At which biaxial strain in the (001) plane does the mean nearest-neighbour distance of MnCo2Si (Heusler) come to 2.4028 Å, within 0.0020 Å? This is determined with PBEsol in the unnamed code. The accessible settings are limited to -2.4, -1.2, 0, +1.2 and +2.4 %.

Starting at 0 %, the result is 2.4076 Å. The current value is too high, and stretching a crystal usually moves its atoms apart. Accordingly, −1.2 % is tried next and yields 2.3996 Å. No setting meets the tolerance. The target 2.4028 Å lies between the results for the neighbouring settings −1.2 % and 0 %, and neither is close enough. The closest is −1.2 %, with 2.3996 Å. Linear interpolation reaches the target at about −0.7 %.